Screening films with (001) faces for a chosen ionisation energy

One at a time, 14 films with (001) faces are calculated with r2SCAN in VASP 6.6.1 until one has an ionisation energy of 5.82 eV, within 0.10 eV. Earlier calculations supply the following values of mean nearest-neighbour distance:

```
candidate	crystal structure	film	mean nearest-neighbour distance (Å)
GaInS3(001)	C2/m	21.0 Å	2.342
CaSO4(001)	Cmcm	3.5 Å	1.633
PbSe(001)	rock salt	6.2 Å	2.796
Pb4TeSe2S(001)	C2/m	21.3 Å	2.915
InAs(001)	Pa-3	3.8 Å	2.594
BiVO4(001)	I4_1/a	5.8 Å	1.816
AgReO4(001)	I4_1/a	5.8 Å	1.861
ZnS(001)	P4_2/mnm	7.6 Å	2.250
CaZnF4(001)	I4_1/a	8.2 Å	1.978
Cu2S(001)	P4_32_12	7.8 Å	2.214
MgF2(001)	rutile	4.5 Å	1.886
SrS(001)	rock salt	12.0 Å	2.988
CsI(001)	–	8 Å, Cs at the surface	3.822
HfO2(001)	P4_2/mnm	9.6 Å	1.967
```

In earlier results for films with (001) faces, mean nearest-neighbour distance and ionisation energy mostly move in opposite directions, a larger mean nearest-neighbour distance coming with lower values of ionisation energy. The next candidate is chosen accordingly.

1. The search starts with MgF2(001): 7.93 eV.
2. This is above the target. A candidate with a larger mean nearest-neighbour distance should help, and Pb4TeSe2S(001) has one, at 2.915 Å. Its result is 5.24 eV.
3. Through the last two results, a straight line meets the target near a mean nearest-neighbour distance of 2.693 Å. InAs(001), with 2.594 Å, is closest of those left and gives 5.54 eV.
4. A linear estimate from the last two results points to a mean nearest-neighbour distance of about 2.294 Å. The nearest remaining candidate is ZnS(001), at 2.250 Å, which gives 6.42 eV.
5. The last two results, joined by a straight line, suggest a mean nearest-neighbour distance of about 2.485 Å. Among the rest, GaInS3(001) (2.342 Å) is nearest. It gives 5.83 eV.

This is the crystal that was looked for, and the search ends.